In search of the right pressure: the band gap of WMoS4 (P-6m2)

Calculations with HSE06@PBE, performed in GPAW 26.7.0, are used to locate the pressure at which WMoS4 (P-6m2) has a band gap of 1.13 eV, within 0.02 eV. Before these calculations, the structures were relaxed with a different method, PBE+D3(BJ). Within this study, a crystal can be computed at 0, 2, 4 and 6 GPa only.

An initial run is made at 6 GPa, and it gives 0.94 eV.

Since the first run already used an extreme setting and its result came out too low, there was no choice about the direction of the next step. That step was 2 GPa, with a result of 1.14 eV. This meets the target within the tolerance, and two runs were needed in all.